The question addressed here is which biaxial strain in the (001) plane gives SiGeO4 (P2_1) a density of 2.766 g/cm³, with a tolerance of 0.010 g/cm³. The answer is obtained from PBE calculations in Quantum ESPRESSO 7.5. Runs can be carried out at -3, -1.5, 0, +1.5 and +3 % only.

An initial calculation at 0 % yields 2.831 g/cm³. With the value too high, the relation that stretching a crystal usually lowers its density determines the side on which to continue. The run at +1.5 % returns 2.766 g/cm³. As this lies within the tolerance, the search terminates here.